W2MoSi6 (C2/m): finding the biaxial strain in the (001) plane for a given density

Which biaxial strain in the (001) plane gives W2MoSi6 (C2/m) a density of 8.749 g/cm³, within 0.010 g/cm³? Runs with MACE-MPA-0 in MACE settle this. Only -1, -0.5, 0, +0.5 and +1 % may be used as settings for the runs.

The first run, at +0.5 %, gives 8.561 g/cm³. At present the value is too low. It is known that stretching a crystal usually lowers its density, so the search moves to −0.5 %. This gives 8.682 g/cm³. A straight line through the two latest results meets the target near −1.05 %, so the next run is at −1 %: 8.743 g/cm³. This falls within the tolerance, which ends the search.